Which of the crystals of space group I4/mmm meets a set mean nearest-neighbour distance

Using SIESTA with RPBE, we calculate the mean nearest-neighbour distance of 10 crystals of space group I4/mmm one at a time, until one reaches 2.04 Å within 0.04 Å. For guidance, the known mean atomic mass of every candidate is listed here.

| candidate | mean atomic mass (u) |
|---|---|
| V2O5 | 25.98 |
| Nb2O5 | 37.97 |
| LuNi2B2C | 54.33 |
| Hf2Pd | 154.47 |
| Al3W | 66.20 |
| Al2Ni | 37.55 |
| HfH2 | 60.17 |
| Ta2O5 | 63.13 |
| SrNi2As2 | 70.97 |
| Zr2Zn | 82.61 |

For crystals of space group I4/mmm, earlier results mostly pair a higher mean atomic mass with a larger mean nearest-neighbour distance. Candidates are picked with this in mind.

For Nb2O5, the first candidate, the result is 1.93 Å. Below target, so we choose a higher mean atomic mass. LuNi2B2C (54.33 u) gives 1.87 Å. The rule of thumb fails for LuNi2B2C, whose result moved away from the target. Mean atomic mass is not everything, so we keep going. Since the result falls short, the next pick has a higher mean atomic mass: SrNi2As2 at 70.97 u, yielding 2.60 Å. The linear estimate from the last two results is a mean atomic mass of about 58.21 u. HfH2, with 60.17 u, is nearest among those left and gives 2.07 Å. Here the search ends, since this is the crystal that was looked for.